Search among 13 crystals of four elements for an effective hole mass of 1.736 mₑ, within 0.080 mₑ. Method: SCAN in VASP 6.6.1, one candidate per run. Earlier calculations give the following values of minimum direct gap for the candidates.

| candidate | structure | minimum direct gap (eV) |
|---|---|---|
| Mg4TiSiO8 | F-43m | 5.17 |
| Pb2SeSO6 | Pm | 3.38 |
| Ba2ZrSnO6 | P4/mmm | 3.27 |
| InBAsP | Pmn2_1 | 0.48 |
| Mg4SiGeO8 | F-43m | 4.73 |
| Hf4NiPt3Ge4 | R3m | 1.50 |
| ZrGe2SnO8 | Cmmm | 2.40 |
| LaMgAlO4 | I4mm | 3.48 |
| NaAsCO | R3m | 3.32 |
| GaAgHg2S4 | Pmn2_1 | 0.51 |
| KGaSiO4 | P6_3 | 4.69 |
| NaCdCuTe2 | P-4m2 | 0.56 |
| YGa2InN4 | I-4 | 1.87 |

The choice relies on earlier results for crystals of four elements: where the minimum direct gap is larger, the effective hole mass is mostly larger.

Ba2ZrSnO6 is calculated first: 1.325 mₑ.

Below target. KGaSiO4, whose minimum direct gap is larger at 4.69 eV, gives 2.550 mₑ.

From a straight line through the last two points, the target corresponds to a minimum direct gap of about 3.75 eV. LaMgAlO4, at 3.48 eV, comes nearest among those left and yields 2.033 mₑ.

Above target. NaAsCO, whose minimum direct gap is smaller at 3.32 eV, gives 1.444 mₑ.

That is too low. Next comes a crystal with a larger minimum direct gap: Pb2SeSO6, at 3.38 eV. It gives 1.909 mₑ.

The search ended without a match. The results so far and the search rule place the wanted minimum direct gap between 3.32 eV and 3.38 eV. No untried candidate falls in that range. The closest result was for Pb2SeSO6, at 1.909 mₑ.